Calculations with PBE (GPAW) were used to establish which biaxial strain in its plane brings the mean nearest-neighbour distance of TiSnSe4 (single layer) to 2.6222 Å, with a tolerance of 0.0020 Å. Runs are restricted to 0, +1, +2 and +4 %.

The search begins at 0 %, where the result is 2.6149 Å. Given that stretching a crystal usually moves its atoms apart, and that the value so far is too low, the next setting is +1 %. It gives 2.6225 Å.

This lies within the tolerance, so the search ends here. Between the runs, interpolation gives about +0.96 % as the setting for exactly 2.6222 Å.